# Finding the biaxial strain in the (001) plane that gives Cs2NaInCl6 (Fm-3m) a target density

We ask at which biaxial strain in the (001) plane the density of Cs2NaInCl6 (Fm-3m) reaches 3.546 g/cm³, within 0.008 g/cm³. We answer this with PBEsol calculations in VASP. Calculations are available only at -1.6, -0.8, 0, +0.8 and +1.6 %.

We start at +0.8 %. This gives 3.499 g/cm³. The current result is too low. It is known that stretching a crystal usually lowers its density. This points to -0.8 %, which yields 3.583 g/cm³. A linear estimate places the target near -0.10 %. The closest available setting is 0 %. The run gives 3.541 g/cm³. This agrees with the target within the tolerance, and the search ends.